# Finding the pressure that gives Lu2Ge2O5 (P-3m1) a chosen band gap

This section looks for the pressure at which Lu2Ge2O5 (P-3m1) has a band gap of 0.687 eV. A deviation of 0.009 eV is allowed. The calculations use PBE in VASP 6.6.1. We were limited to runs at 0, 1.5, 3 and 6 GPa.

At 0 GPa, the first run gives 0.787 eV. A value above the target at the end of the range leaves only one direction open. The run with 1.5 GPa comes next and gives 0.732 eV. A linear estimate from the last two runs puts the target near 2.7 GPa. The closest setting I can use is 3 GPa. The result there is 0.689 eV. The result matches 0.687 eV within the tolerance. So the search stops after three runs.